**LiNi2Sn (Heusler): choosing the biaxial strain in the (110) plane to reach a given density**

To find the biaxial strain in the (110) plane that gives LiNi2Sn (Heusler) a density of 7.28 g/cm³ within 0.02 g/cm³, I ran a series of PBE calculations with the unnamed code. Only a fixed set of settings could be run, namely -2, -1, 0, +1 and +2 %.

My first calculation was made at 0 % and gave 7.44 g/cm³. The last result was too high, and because stretching a crystal usually lowers its density, the following run used +2 %. It returned 7.27 g/cm³. Since this value lies within the tolerance, no further runs were needed, and the search took two runs in total. Between the runs, the value of 7.28 g/cm³ would be met exactly at roughly +1.88 %.